# Finding the biaxial strain in the (0001) plane that gives Si3N4 (P6_3/m) a desired volume per atom

For Si3N4 (P6_3/m), the biaxial strain in the (0001) plane is sought at which its volume per atom comes to 10.71 Å³, within 0.03 Å³, by means of CHGNet 0.3.0 calculations performed with the chgnet package. Calculations are available only at -1, 0, +1 and +2 %, so the answer can be given only in terms of these settings.

A first calculation at +1 % gives a value of 10.80 Å³. The value obtained so far is too high, and since stretching a crystal usually gives it more volume, the next run was placed at −1 %, which gave 10.49 Å³. The last two runs, joined by a straight line, suggest that the target lies at about +0.4 %. The next run therefore uses 0 %, the nearest setting available, and gives 10.65 Å³. The search ends without a setting that meets the tolerance. The target of 10.71 Å³ lies between the results at the neighbouring settings 0 % and +1 %, yet neither comes close enough, the nearer being 0 % with 10.65 Å³. A straight line between the two results would reach the target at about +0.4 %.